Here the strain along [100] under uniaxial stress is varied until the volume per atom of W4TeS7 (Cm) comes to 18.47 Å³, allowing 0.02 Å³ either way. Each run is a PBE+D3(BJ) calculation in VASP 6.6.1. The set of settings is fixed at -1.6, -0.8, 0, +0.8 and +1.6 %, and runs outside that set are not possible.

The first calculation is at +1.6 % and yields 18.63 Å³.

So far the result is too high, and because stretching a crystal usually gives it more volume, the search moves to +0.8 %. That run gives 18.54 Å³.

Fitting a straight line to the last two runs gives roughly +0.18 %. Taking the nearest available setting, 0 %, the result is 18.46 Å³.

That is within tolerance of the target, so the search stops here.